# The ionisation energy across films that contain silicon and the search for a match

Among 12 films that contain silicon, we look for one with an ionisation energy of 4.74 eV, within 0.10 eV, calculating the ionisation energy with PBE in Quantum ESPRESSO for one candidate at a time.

Earlier calculations give the band gap for every candidate, as summarised in the following table.

| candidate | crystal structure | film | band gap (eV) |
|---|---|---|---|
| SiSn(11-20) | P3m1 | 8.5 Å, H-capped | 0.90 |
| Si2SeO3(0001) | – | 7 Å, Se at the surface | 2.33 |
| CdSiAs2(11-20) | R3m | 4.2 Å | 1.04 |
| CaAl2SiPb(11-20) | P3m1 | 4.3 Å | 0.74 |
| HfSiO4(10-10) | P6_3mc | 5.1 Å | 4.57 |
| Si3Ge(001) | Cmcm | 3.9 Å, H-capped | 2.15 |
| ZnSiN2(11-20) | R3m | 9.2 Å | 1.16 |
| ZrSiO4(110) | I4_1/amd | 4.7 Å | 3.89 |
| Si4SO7(110) | – | 12 Å, S at the surface | 3.08 |
| SiGe(11-20) | R-3m | 6.0 Å, H-capped | 1.44 |
| Sc2TiSiO7(010) | Cm | 13.1 Å | 3.74 |
| VNiSi(110) | half-Heusler | 7.8 Å | 0.00 |

Earlier results for films that contain silicon show that those with a larger band gap mostly have a higher ionisation energy, and we use this to guide the choice among them. The first candidate is HfSiO4(10-10), with an ionisation energy of 7.60 eV. Since the value is too high, the next candidate should have a smaller band gap. We chose ZnSiN2(11-20), with 1.16 eV, and found 5.42 eV. Drawing a straight line through the last two points, we expect the target at a band gap of roughly 0.10 eV. VNiSi(110), at 0.00 eV, is the nearest of those remaining and gives 4.79 eV. This is within the tolerance of the target value, so this crystal is the one we were looking for, found after three runs.